# Thickness of a film with (110) faces as a means to set the surface energy of GaAs (zinc blende)

At which thickness of a film with (110) faces does the surface energy of GaAs (zinc blende) come to 0.940 J/m², within 0.001 J/m²? This is answered with PET-OMAD-S+D3(BJ) in UPET. Runs are available only at 4, 8, 12.1 and 16.1 Å.

A first run is made at 4 Å. The result is 0.812 J/m². Too low a result at the end of the range leaves only one direction open. The first run gave such a result. The next run therefore uses 8 Å. It yields 0.928 J/m². This is closer, but still short of the target. The next run goes on to 16.1 Å. It gives 0.943 J/m². Between 8 Å and 16.1 Å, the value passes the target. So 12.1 Å is tried next. It gives 0.940 J/m². That is within the tolerance, so no further run is needed.

All runs described above are collected in the following table. They appear in the order of calculation.

```
thickness (Å),surface energy (J/m²)
4,0.812
8,0.928
16.1,0.943
12.1,0.940
```